Finding a crystal with a chosen elastic constant C11 among crystals that contain arsenic

Our task is to find, among 9 crystals that contain arsenic, a crystal with an elastic constant C11 of 137.9 GPa, within 2.0 GPa. Each candidate gets its own PET-MAD-S 1.6 calculation in UPET.

The table below collects the volume per atom of each candidate, as earlier calculations give it.

```
candidate           volume per atom (Å³)
In4AsN3 (P-43m)                     18.3
Ga2In2SbAs3 (R3m)                   27.1
Zn6AsP3 (R-3m)                      18.5
Al5In2As7 (I-4m2)                   24.4
InWAs3 (R-3c)                       21.9
Al3Ga3Sb5As (P3m1)                  28.1
Na2Be2SbAs (P-6m2)                  20.9
Na6BiAs (P-6m2)                     27.7
Sr2Ag2PbAs (P-6m2)                  27.6
```

Earlier results for crystals that contain arsenic show that those with a larger volume per atom mostly have a lower elastic constant C11. We use that to pick which candidate to try. First up is Ga2In2SbAs3. It comes out at 98.3 GPa. That is too low, so we pick a crystal with a smaller volume per atom: Al5In2As7, at 24.4 Å³, which gives 119.0 GPa. If we draw a straight line through the last two points, the target sits near a volume per atom of 21.9 Å³. The closest remaining candidate is InWAs3, at 21.9 Å³, and it gives 186.9 GPa. So here is where the search ends. The results so far and the rule we follow put the volume per atom we want between 21.9 Å³ and 24.4 Å³, but none of the untried candidates falls in that window. The closest we get is Al5In2As7's, at 119.0 GPa.